A lattice parameter a of 11.2652 Å, within 0.0200 Å, is targeted for ScAlGa2O6 (Cm) by varying the pressure. All runs were made in VASP with PBE. Calculations can be carried out at 0, 2.5, 5 and 10 GPa only.

At 0 GPa, a value of 11.3677 Å is obtained. The value so far is too high. Since pressure usually shortens the lattice parameters, the next run uses 5 GPa, which gives 11.1773 Å. A straight line through the last two runs reaches the target at about 2.7 GPa. The nearest available setting is 2.5 GPa, which gives 11.2727 Å. The result is close enough to the target of 11.2652 Å, and three runs were needed in total.